Calculations with PBEsol in VASP, one candidate at a time, are to find which of 14 crystals of three elements has a minimum direct gap of 3.265 eV within 0.100 eV.

Earlier calculations supply the formation energy of the candidates, which the table below collects.

```
candidate	structure	formation energy (eV/atom)
Na2PdC2	P-3m1	0.085
Zr7N4O8	P-1	-2.874
Hf3SiO8	Amm2	-3.241
ZrSiO4	Cmc2_1	-3.065
AlGa4N5	R-3m	-0.422
YAlN2	I4_1/amd	-1.370
CuAuI2	R3m	-0.146
HfSnO4	Pmma	-2.492
AgNO3	R3m	-0.304
KHgO	C2/m	-0.773
Li6Br3N	P-3m1	-1.179
Pb7Te2S5	C2/m	-0.473
Mg5Zn3O8	R3m	-2.284
Ca4ZnO5	R-3m	-2.707
```

The choice is guided by earlier results for crystals of three elements, in which the minimum direct gap is mostly smaller where the formation energy is higher. The first candidate is Mg5Zn3O8, with a minimum direct gap of 2.345 eV. The result is too low, which points to a lower formation energy. The next candidate is therefore ZrSiO4, with a formation energy of -3.065 eV/atom, and it gives 5.024 eV. A linear estimate from the last two results places the target near a formation energy of -2.552 eV/atom. The closest remaining candidate is HfSnO4 (-2.492 eV/atom), which gives 3.030 eV. Drawn through the last two results, a straight line meets the target at a formation energy of about -2.560 eV/atom. Nearest among those left is Ca4ZnO5, at -2.707 eV/atom. It yields 3.326 eV. The result meets the target of 3.265 eV within the tolerance, so this is the crystal sought.